At which pressure does the mean nearest-neighbour distance of Al2InSb3 (P3m1) come to 2.6250 Å? The tolerance is 0.0030 Å. Runs are done with PBEsol in VASP 6.6.1. The choice is limited to 0, 1.5, 3 and 4.5 GPa. Runs at other settings are not possible.

First setting 0 GPa. The value comes out as 2.6907 Å.
The value so far is too high. It is known that pressure usually brings the atoms closer together. So the next setting is 3 GPa. It gives 2.6449 Å.
A straight line through the last two runs reaches the target at about 4.3 GPa. The nearest available setting is 4.5 GPa. It gives 2.6257 Å.
The value is within the tolerance. The target was 2.6250 Å. Runs made: three runs.